### A search over the strain along [100] under uniaxial stress for a target density of SiO2 (rutile)

The aim is to find the strain along [100] under uniaxial stress at which the density of SiO2 (rutile) equals 4.438 g/cm³ to within 0.004 g/cm³. I use non-SCC DFTB calculations carried out with DFTB+. I could only run calculations at -3, -1.5, 0, +1.5 and +3 %, so the answer is restricted to these settings.

I begin at 0 %, where I find 4.446 g/cm³. At this point my result was too high. It is known that stretching a crystal usually lowers its density, so the next setting I chose was +3 %, and it yielded 4.404 g/cm³. The runs at 0 % and +3 % enclose the target. A run at +1.5 % in between yields 4.425 g/cm³. No setting met the target. The target of 4.438 g/cm³ lies between the results for 0 % and +1.5 %, which are neighbouring settings, but neither result is within the tolerance. The closest is 0 %, with 4.446 g/cm³. A linear interpolation between the two suggests the target would be reached at about +0.6 %.